Change in volume per atom across point defects in crystals that contain magnesium: finding a suitable candidate

Target: a change in volume per atom of 15.8 %, within 0.2 %. Candidates: 8 point defects in crystals that contain magnesium. Method: rSCAN in VASP 6.6.1, one crystal per run. The table below lists the distance to the site's neighbours of each candidate, taken from earlier calculations.

```
candidate    crystal structure                                                               defect  mean distance to neighbours (Å)
Mg3GaInO6                  R3m                                            P-doped, cell of 33 atoms                            2.414
Mg3PbTe2Se2                R3m                                           Ag-doped, cell of 32 atoms                            2.913
Mg                         fcc                                           Ga-doped, cell of 27 atoms                            3.110
Mg3P2                     Ia-3                                           As-doped, cell of 40 atoms                            2.628
MgCd6Te6Se                  Cm                                                             16.7% In                            2.834
Mg2ZnCdS4                I-42m  Sb-doped, +1.2% biaxial strain in the (001) plane, cell of 32 atoms                            2.748
MgZn3Cd2O6                P3m1                                           Ag-doped, cell of 36 atoms                            2.239
MgO                  rock salt                                                             12.5% Bi                            2.360
```

For point defects in crystals that contain magnesium, previous results indicate that the change in volume per atom mostly falls as the distance to the site's neighbours rises: a larger distance to the site's neighbours tends to mean a smaller change in volume per atom. The choice of candidate follows this trend.

The calculation for MgCd6Te6Se with 16.7% In, our first candidate, returns 2.3 %. Too low. We move to a crystal with a smaller distance to the site's neighbours, namely MgO with 12.5% Bi (2.360 Å), which gives 15.7 %. That result is within the tolerance, so this crystal is the one sought.